We want to find the share of Ga replaced by Al at which Ga3InO6 (R3) has a band gap of 2.936 eV, give or take 0.070 eV. To find it, we run PBE in GPAW. The structures weren't relaxed again. They had been relaxed with LDA before. The set of possible runs is limited to 0, 33.3, 66.7 and 100 %.

Our first setting is 100 %, and it gives 3.939 eV. So the opening run was at the edge of the range, and it gave too high a value. There is no room to go further out, which means every remaining candidate is on one side. We take 66.7 % next and get 3.364 eV. A linear estimate from the last two points puts the target near 42 %. So we go to 33.3 %, the closest available setting, and get 2.955 eV. This is close enough to the target of 2.936 eV, and we can stop.

For reference, here is every run in the order it was made.

| share replaced (%) | band gap (eV) |
|---|---|
| 100 | 3.939 |
| 66.7 | 3.364 |
| 33.3 | 2.955 |